Searching among crystals that contain magnesium for a crystal with a chosen bulk modulus

Calculations at the PBEsol level in the unnamed plane-wave code are used here to find, one by one, which of 11 crystals that contain magnesium has a bulk modulus of 115 GPa, within 3 GPa. Earlier calculations already provide formation energy for all candidates, summarised in this table.

```
candidate      structure  formation energy (eV/atom)
MgCd3Te2Se2         P3m1                     -0.5694
MgInAsSe             R3m                     -0.6476
Mg3Cu3As4          P-43m                     -0.1427
Li2MgSiSe3S           Cm                     -1.0064
MgCu2SiSe2S2        Fmm2                     -0.6295
Mg2GeO4            P-3m1                     -2.3393
Mg2BeCd2Te5          R3m                     -0.4970
MgPbAsP       I2_12_12_1                     -0.0871
Mg6Se5S            P-62m                     -1.2846
MgHfTa2O8             P2                     -3.0809
NaMgBO3             C2/c                     -2.4479
```

Guiding the choice is a rule from earlier results for crystals that contain magnesium: as formation energy rises, bulk modulus mostly falls.

A first calculation on MgCu2SiSe2S2 yields 75 GPa. Too low. Next is Mg6Se5S, whose formation energy of -1.2846 eV/atom is lower, with a result of 66 GPa. That is further from the target than before, so the formation energy of Mg6Se5S did not predict it well. The search continues. Since the result is too low, Mg2GeO4 is chosen next for its lower formation energy of -2.3393 eV/atom, and it gives 113 GPa. The target is reached with Mg2GeO4, at 113 GPa. In total, three runs were needed.